At which pressure does WSnO5 (Pmm2) have a band gap of 0.315 eV? A deviation of up to 0.010 eV is accepted. The search uses r2SCAN calculations run in VASP. No runs can be made at settings other than 0, 4, 8 and 12 GPa.

At 0 GPa, the first run gives 0.552 eV. The first run used a setting at one end of the range. Its result was too high. Only settings on one side now remain. The next run uses 4 GPa. It gives 0.465 eV.

A linear estimate from the last two runs gives about 10.9 GPa. The closest setting available is 12 GPa. The run there gives 0.320 eV. This value is within the tolerance around the target of 0.315 eV. The search is complete after three runs.

The table below lists all runs described above, in the order in which they were made.

| pressure (GPa) | band gap (eV) |
|---|---|
| 0 | 0.552 |
| 4 | 0.465 |
| 12 | 0.320 |